This search looked for a crystal among 9 crystals of space group P3m1 with a minimum direct gap of 1.405 eV, within 0.100 eV. The minimum direct gap was computed one candidate at a time, with HSE03 in VASP 6.6.1. Before these calculations, all structures had been relaxed with r2SCAN.

The following table lists the candidates with their mean atomic mass, which did not need to be calculated.

\begin{tabular}{lr}
\hline
candidate & mean atomic mass (u) \\
\hline
GaAlN2 & 31.18 \\
In6As5P & 91.21 \\
ScCuTe2 & 90.93 \\
GeC & 42.32 \\
Ga3InAs4 & 77.96 \\
MgGeN2 & 31.24 \\
Ga3InN4 & 47.50 \\
Ga3InP4 & 55.99 \\
Ga3InSb4 & 101.38 \\
\hline
\end{tabular}

Earlier results for crystals of space group P3m1 showed that those with a higher mean atomic mass mostly had a smaller minimum direct gap, and this was used to guide the choice of candidates.

The first candidate was In6As5P, with a calculated minimum direct gap of 0.396 eV.

To bring the value up, a candidate with a lower mean atomic mass was needed. The choice was Ga3InAs4, at 77.96 u, and its result was 0.558 eV.

This was too low, so a crystal with a lower mean atomic mass was chosen next: Ga3InP4, whose mean atomic mass was 55.99 u. It gave 1.306 eV.

Since this was close enough to 1.405 eV, this crystal was the one looked for and the search ended after three runs.